A target substitution energy among mercury-doped crystals

We have 11 mercury-doped crystals. We want one whose substitution energy is 6.74 eV, give or take 0.20 eV. Candidates are calculated one by one with PBE in VASP 6.6.1. From earlier calculations we have the change in volume per atom of all candidates. The table lists them.

| candidate | crystal structure | defect | change in volume (%) |
|---|---|---|---|
| Na3BN2 | P2_1/c | Hg-doped, cell of 24 atoms | 9.6 |
| Mg2AgPd | Cmmm | Hg-doped, +1.2% biaxial strain in the (110) plane, cell of 32 atoms | 0.3 |
| AlGa2In2Sb5 | Cm | Hg-doped, cell of 30 atoms | -0.4 |
| AlIn2As3 | I-4m2 | Hg-doped, cell of 30 atoms | 1.5 |
| Al3GaAsP3 | Pmm2 | Hg-doped, cell of 32 atoms | 1.3 |
| LiF | I4/mmm | Hg-doped, +0.5% biaxial strain in the (001) plane, cell of 32 atoms | 14.6 |
| Al2GaN3 | Cmc2_1 | Hg-doped, cell of 24 atoms | 3.6 |
| Mg3Au | P6_3/mmc | Hg-doped, cell of 32 atoms | 1.0 |
| YAgO2 | P6_3/mmc | Hg-doped, +1.2% biaxial strain in the (0001) plane, cell of 32 atoms | 1.2 |
| In2O3 | R-3c | Hg-doped, cell of 30 atoms | 1.3 |
| Al2Ga2AsN3 | P3m1 | Hg-doped, cell of 32 atoms | 2.5 |

Earlier work on mercury-doped crystals helps here. In those crystals, the substitution energy mostly rises as the change in volume per atom rises. So we pick candidates accordingly.

We begin with Hg-doped Na3BN2. It gives 5.62 eV.

The value falls short. We choose Hg-doped LiF next, since its change in volume per atom, 14.6 %, is larger. It gives 6.62 eV.

This crystal meets the target of 6.74 eV. The search is complete.